### Selecting among crystals that contain niobium by formation energy

Among 13 crystals that contain niobium, one with a formation energy of -1.3671 eV/atom, within 0.0500 eV/atom, is wanted. Calculations with PBEsol in GPAW treat one candidate at a time. The volume per atom of each candidate has been calculated before. The table that follows reports these results.

```
candidate,structure,volume per atom (Å³)
TiTa2NbN4,P2/m,10.216
ScNbPb4,I422,25.060
TaNb3C4,Pm-3m,10.966
Nb2W,P-3m1,16.724
Nb2W2CN,P4mm,12.484
NbS,WC type,15.118
Ta5NbN6,Pmm2,10.645
Nb3Cu2TeS6,Amm2,18.033
TiTa2NbC4,Cm,10.734
NbWGe4,C2/m,15.398
NbGe2B,R3m,15.024
Ti2NbRu3,Cmmm,14.575
KNbO3,Amm2,12.815
```

The choice is guided by a trend seen in earlier results for crystals that contain niobium. In these, the formation energy is mostly higher where the volume per atom is larger.

Starting with Nb2W, we obtain -0.0467 eV/atom. The next candidate, TiTa2NbN4, has a smaller volume per atom of 10.216 Å³, since the last result was too high. It gives -1.3251 eV/atom. With this result the target is met within the tolerance. This crystal is the answer, and the search took two runs.